The strain along [0001] under uniaxial stress is sought at which TiSiC2 (R3m) has a transverse strain of 0.373 % (tolerance 0.040 %). Runs are done with PBEsol in VASP. No settings other than -1.6, -0.8, +0.8 and +1.6 % can be run.

At +1.6 %, the first calculation yields -0.333 %. The result so far is too low, and a crystal that is stretched in one direction usually shrinks across it. On that basis the search continues with -0.8 %, which returns 0.182 %.

A straight line through the last two runs reaches the target at about -1.69 %. The nearest available setting, -1.6 %, gives 0.372 %. This is within tolerance of the target, and the search ends.

The runs described above are listed below in the order in which they were carried out.

| strain (%) | transverse strain (%) |
|---|---|
| 1.6 | -0.333 |
| -0.8 | 0.182 |
| -1.6 | 0.372 |